Take 10 films with (11-20) faces that contain phosphorus. We look for an electron affinity of 3.73 eV, with a tolerance of 0.04 eV. We calculate one crystal after another with HSE06@PBE in GPAW. All structures had already been relaxed with PBE. The values here were calculated on those structures.

The table below lists the band gap for each candidate. These values come from earlier calculations.

| candidate | crystal structure | film | band gap (eV) |
|---|---|---|---|
| AlIn2AsP2(11-20) | P3m1 | 8.3 Å | 2.01 |
| InBSbP(11-20) | P3m1 | 3.9 Å | 1.46 |
| Ga2PN(11-20) | – | 8 Å, N at the surface | 1.81 |
| Ga3AsP2(11-20) | P3m1 | 7.9 Å | 1.86 |
| In3AsP2(11-20) | P3m1 | 8.5 Å | 1.62 |
| GaInAsP(11-20) | R3m | 4.1 Å | 2.39 |
| InP(11-20) | wurtzite | 8.4 Å | 2.04 |
| Ga2AsP(11-20) | R3m | 6.0 Å | 1.01 |
| B3SbP2(11-20) | P3m1 | 8.5 Å | 0.81 |
| Li3P(11-20) | P6_3/mmc | 8.5 Å | 1.58 |

Among films with (11-20) faces that contain phosphorus, earlier results link the two properties. A larger band gap mostly comes with a smaller electron affinity. That guides the next choice.

The first candidate is Ga2PN(11-20). Its electron affinity comes out at 3.96 eV.

That is too high. So we want a crystal whose band gap is larger. We take InP(11-20), with a band gap of 2.04 eV. It gives 3.74 eV.

This meets 3.73 eV within the tolerance. So the search has found its crystal.